Among 10 crystals of space group Cc, we look for a crystal whose formation energy equals −1.51 eV/atom within 0.08 eV/atom. Each candidate is calculated in turn with PBE in VASP 6.6.1.

We collect the mean nearest-neighbour distance of the candidates, taken from earlier calculations, in the following table.

\begin{tabular}{lr}
\hline
candidate & mean nearest-neighbour distance (Å) \\
\hline
TiMoN2 & 2.1457 \\
Ga3AsP2 & 2.3991 \\
TaSbO5 & 1.9426 \\
GaIn2Sb3 & 2.7497 \\
InAuSn3 & 2.9039 \\
ScAl2N3 & 1.9293 \\
Ca2YNbO6 & 2.0715 \\
BiSbTe3 & 2.9394 \\
GaP3O9 & 1.5574 \\
GeSnO4 & 1.8289 \\
\hline
\end{tabular}

Earlier results for crystals of space group Cc show that those with a larger mean nearest-neighbour distance mostly have a higher formation energy, and this trend guides the choice among the candidates.

For GaP3O9, the first candidate, we obtain a formation energy of −2.09 eV/atom.

This is too low, so we turn to a crystal with a larger mean nearest-neighbour distance: GeSnO4, with 1.8289 Å, gives −1.45 eV/atom.

This crystal therefore matches the target of −1.51 eV/atom, and the search stops after two runs.